Band gap of AlGa3O6 (Cm) as a function of share of Ga replaced by In

We search for the share of Ga replaced by In that brings the band gap of AlGa3O6 (Cm) to 4.093 eV within 0.070 eV, using HSE06@PBE in GPAW 26.7.0. We relax all structures with PBEsol before these calculations. The setup permits calculations at 0, 33.3, 66.7 and 100 % and at no other settings.

We start at 0 % and obtain 4.533 eV.

The search opens at the extreme end of the range, and the result there is too high. That leaves settings on one side only. We run 66.7 % next and obtain 3.807 eV.

The straight line through the two latest runs hits the target at about 40 %. We take 33.3 %, the nearest setting, and obtain 4.083 eV.

That meets the target of 4.093 eV within the tolerance, and the search stops.

The runs described above appear below in chronological order.

```
share replaced (%)  band gap (eV)
0                           4.533
66.7                        3.807
33.3                        4.083
```